At which strain along [010] under uniaxial stress does the density of RbAu3S2 (C2/m) come to 6.921 g/cm³, within 0.006 g/cm³? Calculations with PBE in VASP are used to answer this. Runs are possible at -2.25, -1.5, -0.75 and 0 % only, so the answer has to be one of these settings.

The search begins at 0 %, with a result of 6.882 g/cm³.

So far the result is too low, and because stretching a crystal usually lowers its density, the search moves to −1.5 %. There the calculation gives 6.963 g/cm³.

The last two runs, joined by a straight line, point to about −0.72 %. The run is made at −0.75 %, the nearest available setting, with a result of 6.920 g/cm³.

That result lies close enough to 6.921 g/cm³, so no further run is needed.